An electron affinity of 2.0 eV, within 0.1 eV, is the target of this search among 8 films with (11-20) faces. For each candidate, the electron affinity is obtained from a separate PBE0@PBE calculation in GPAW 26.7.0. The crystal structures used here had been relaxed beforehand with PBE.

The following table lists the band gap of every candidate, as known from earlier calculations.

\begin{tabular}{lrrr}
\hline
candidate & crystal structure & film & band gap (eV) \\
\hline
Ga2AsP(11-20) & R3m & 8.0 Å & 2.49 \\
MgZnO2(11-20) & P3m1 & 6.6 Å & 4.68 \\
SnPbSeS(11-20) & R3m & 8.5 Å & 2.19 \\
Al2GaAsP2(11-20) & P3m1 & 3.9 Å & 3.47 \\
LaLuO3(11-20) & P3m1 & 7.5 Å & 5.08 \\
Cd3Te2Se(11-20) & P3m1 & 9.2 Å & 2.65 \\
YAlO3(11-20) & R-3c & 8.0 Å & 6.25 \\
LiTaO3(11-20) & R3c & 5.2 Å & 6.31 \\
\hline
\end{tabular}

Candidates are selected using a trend found in earlier results for films with (11-20) faces: those with a larger band gap mostly have a smaller electron affinity.

A first calculation is made for LaLuO3(11-20), yielding 0.8 eV. A smaller band gap is sought in the next candidate because the last result lies below the target. This leads to Al2GaAsP2(11-20), with 3.47 eV, which gives 3.1 eV. A linear estimate from the last two results places the target near a band gap of 4.24 eV. The closest remaining candidate is MgZnO2(11-20), at 4.68 eV, which yields 3.0 eV. The search was ended at this stage. According to the guiding rule and the values computed so far, a band gap between 4.68 eV and 5.08 eV would be required. None of the untried candidates has a band gap in that range. The closest value, 3.0 eV, was obtained for MgZnO2(11-20).